### Finding the biaxial strain in the (001) plane that gives LiZr2InNi (Cmmm) a chosen density

The biaxial strain in the (001) plane is adjusted until the density of LiZr2InNi (Cmmm) lies within 0.006 g/cm³ of 6.417 g/cm³. Each run uses PBE as implemented in CP2K. Only the settings -1, -0.5, 0, +0.5 and +1 % are accessible in the calculations.

The search begins at +0.5 %, which gives 6.386 g/cm³. The value obtained so far was too low. It is known that stretching a crystal usually lowers its density. The next run therefore used 0 %, on the side this points to. It gave 6.417 g/cm³. This result lies within the tolerance, so the search ends here.